### Candidates from crystals that contain germanium for a given band gap

Target: a band gap of 4.96 eV, within 0.20 eV, for one of 11 crystals that contain germanium. Calculations are done one at a time with HSE06 in VASP 6.6.1. Relaxation of the structures was done separately, with PBE, before the runs listed here. Known mean atomic masses of the candidates:

```
candidate      structure  mean atomic mass (u)
Zr2SiGeO8            I-4                  34.3
GeO2                 R32                  34.9
GeC             wurtzite                  42.3
Hf2GeO6               C2                  58.4
Cs2CdFeGe6N6       Fm-3m                  59.6
ScGeSbTe4          I-4m2                 107.1
GeBi2Te2Se2         Pmm2                 129.1
Ge7Sn               P3m1                  78.4
ZnGeO3              C2/c                  37.2
MgGeAsP       I2_12_12_1                  50.7
Si4GeSn             Imm2                  50.6
```

For crystals that contain germanium, earlier results link a higher mean atomic mass with a smaller band gap in most cases. Candidates are picked with this in mind. The first calculation, for Cs2CdFeGe6N6, gives 2.78 eV. To bring the value up, Zr2SiGeO8 is chosen (mean atomic mass 34.3 u, lower). Result: 5.76 eV. Linear estimate: target at a mean atomic mass near 41.1 u. Of the remaining candidates, GeC at 42.3 u comes closest. Result: 3.23 eV. By a straight-line estimate the target lies at a mean atomic mass of about 36.8 u. Next is ZnGeO3 (37.2 u), the closest left: 3.89 eV. The result is below target. Next comes GeO2, whose mean atomic mass is lower at 34.9 u, and it gives 5.06 eV. Match found. The search ends with this crystal.